**Going through crystals that contain aluminium to hit a chosen maximum zone-centre phonon frequency without LO shift**

Which of these 10 crystals that contain aluminium has a maximum zone-centre phonon frequency without LO shift of 663.01 cm⁻¹, within 20.00 cm⁻¹? We find out by calculating maximum zone-centre phonon frequency without LO shift for one candidate after another with MACE-MPA-0+D3(BJ) in MACE 0.3.16.

Here's the mean atomic mass of each candidate, which we already know:

| candidate | mean atomic mass (u) |
|---|---|
| AlAs (zinc blende) | 51 |
| AlB7As8 (Fmm2) | 44 |
| Al2Ge4O11 (P-1) | 31 |
| Al4As2PN (I-4) | 38 |
| AlAgTe2 (P3m1) | 98 |
| Al2SbAs (R3m) | 63 |
| AlInCdO4 (R3m) | 45 |
| Al2GaIn2As5 (Cm) | 73 |
| Al5InP6 (P31m) | 36 |
| Ti2AlCuO6 (R3) | 28 |

Earlier results for crystals that contain aluminium show that those with a higher mean atomic mass mostly have a lower maximum zone-centre phonon frequency without LO shift. We can use that to guide the choice.

We start with Al2GaIn2As5, and its maximum zone-centre phonon frequency without LO shift comes out at 349.78 cm⁻¹. Since the result is below the target, we pick AlInCdO4 with its lower mean atomic mass of 45 u. That gives 653.15 cm⁻¹. So the search stops here: this crystal is the one, found after two runs.